The aim is to find the pressure at which LiNbO3 (R3c) has a mean nearest-neighbour distance of 1.9078 Å, to within 0.0009 Å. Calculations were performed with PBEsol using VASP 6.6.1. Calculations are available only at the following settings: 0, 1.5, 3 and 6 GPa.

The first run, at 6 GPa, gives 1.9001 Å. As pressure usually brings the atoms closer together, and the value obtained so far was too low, the search continued with 1.5 GPa. The result was 1.9125 Å. On a straight line through the last two results, the target lies at approximately 3.2 GPa. At 3 GPa, the closest available setting, the value is 1.9081 Å. As the result falls within the tolerance, the search is complete.